# Strain along [010] under uniaxial stress needed to reach a target uniaxial stress in Sc2In2P3F3 (C2)

At which strain along [010] under uniaxial stress does the uniaxial stress of Sc2In2P3F3 (C2) reach 0.73 GPa, within 0.10 GPa? This is answered here by calculations with HSE06 in VASP 6.6.1. Keep in mind that runs exist only for -3, -1.5, +1.5 and +3 %, so the answer must be one of these settings.

We begin at +3 %, where the calculation gives 1.44 GPa. The value so far is too high. Since more stretching needs more tensile stress, the next setting to try is +1.5 %, which gives 0.68 GPa. That result is close enough to the target of 0.73 GPa, and no further runs are needed. An interpolation between the runs puts the exact value of 0.73 GPa at about +1.60 %.